SnS2 (CdI2 type): biaxial strain in the (0001) plane required for a target density

The question is at which biaxial strain in the (0001) plane the density of SnS2 (CdI2 type) reaches 4.586 g/cm³, within 0.008 g/cm³. Calculations with PBE+D3(BJ) in VASP 6.6.1 answer it. Calculations are available only at -1.6, -0.8, 0, +0.8 and +1.6 %.

The search starts at 0 %, which gives 4.495 g/cm³. The value so far is too low. Since stretching a crystal usually lowers its density, the next setting is −0.8 %, which gives 4.536 g/cm³. By a linear estimate from the last two runs, the target lies at about −1.78 %. The nearest setting, −1.6 %, yields 4.581 g/cm³. With this value inside the tolerance, no further runs are needed.